# Determination of the strain along [0001] under uniaxial stress at which LaNiSnH2 (P6_3/mmc) attains a given volume per atom

Calculations with PET-OMat-S in UPET 0.3.1 are used to determine the strain along [0001] under uniaxial stress at which the volume per atom of LaNiSnH2 (P6_3/mmc) equals 14.54 Å³, within 0.03 Å³. Calculations can be carried out at the following settings only: -3, -1.5, 0, +1.5 and +3 %.

First, the calculation is carried out at +3 %. The result is 15.06 Å³. The next setting is fixed by the observation that stretching a crystal usually gives it more volume. As the present value is too high, the run is made at 0 %. It gives 14.80 Å³. A straight line through the last two runs reaches the target at about -3.0 %. The nearest available setting is -3 %, which gives 14.52 Å³. This value is accepted, as it lies within the tolerance of the target.